We search 13 films with (100) faces for one with an electron affinity of 4.08 eV, within 0.10 eV. Each candidate is calculated separately with HSE06@PBE in GPAW. Geometries were taken from an earlier relaxation with r2SCAN.

For each candidate, the band gap is known from earlier calculations:

```
candidate           crystal structure             film  band gap (eV)
SiO2(100)                      rutile           12.6 Å           6.74
Zn2CdO3(100)                   Cmc2_1           10.1 Å           2.36
RbKS3(100)                     Cmc2_1           14.7 Å           2.41
Si3Ge(100)                     Pmn2_1  5.9 Å, H-capped           2.85
AlInTl2Se4(100)                 I-42m            4.0 Å           1.67
Mg2Cd2HgTeSe4(100)                 C2            9.7 Å           1.87
AlIn2As3(100)                   I-4m2            6.3 Å           0.93
YOF(100)                       P4/nmm            7.6 Å           5.46
NaBF4(100)                       Cmcm            6.8 Å          10.12
Li2GePbS4(100)                  I-42m           16.2 Å           2.73
GaTlTe2(100)                   I4/mcm            8.4 Å           1.33
AlInP2(100)                     P-4m2           18.0 Å           1.76
BaLi2GeS4(100)                  I-42m           16.7 Å           3.23
```

Earlier results for films with (100) faces show that a larger band gap mostly goes with a smaller electron affinity. This guides the choice.

We calculate Mg2Cd2HgTeSe4(100) first and get 4.47 eV.

Too high. Next is Li2GePbS4(100), whose band gap is larger, at 2.73 eV. The result is 4.05 eV.

That matches 4.08 eV. The search ends after two runs.